Problem: which of 10 crystals that contain rhenium has a formation energy of 0.0871 eV/atom, within 0.0200 eV/atom? We calculate the formation energy one candidate at a time, with rVV10 in the unnamed code. The mean atomic mass of each candidate is already known. It is listed below.

```
candidate    structure  mean atomic mass (u)
ReMoTe2S2         P3m1                   100
ReMo3Te8          Pmm2                   125
Pt2Re2Te7Se       P3m1                   145
ReW3Te4Se4        P3m1                   130
ReSnS4           P-6m2                    72
Re3WTe3Se5        P3m1                   127
Re4Te5S3          P3m1                   123
Pt2ReSnS8           Cm                    79
VRe3Se2S6         P3m1                    80
Nb3ReSe8            Cm                    91
```

We can use a trend found in earlier results for crystals that contain rhenium. In these crystals, the formation energy is mostly higher where the mean atomic mass is higher. That guides our choice.

The search begins with ReMoTe2S2, which gives −0.2703 eV/atom.

The result falls short of the target. The next candidate should have a higher mean atomic mass. We take ReW3Te4Se4, whose mean atomic mass is 130 u, and obtain −0.0976 eV/atom.

The last result lies below the target. We pick Pt2Re2Te7Se, since its mean atomic mass of 145 u is higher. Its result is 0.0902 eV/atom.

The result agrees with the target 0.0871 eV/atom within the tolerance. The search ends with this crystal after three runs.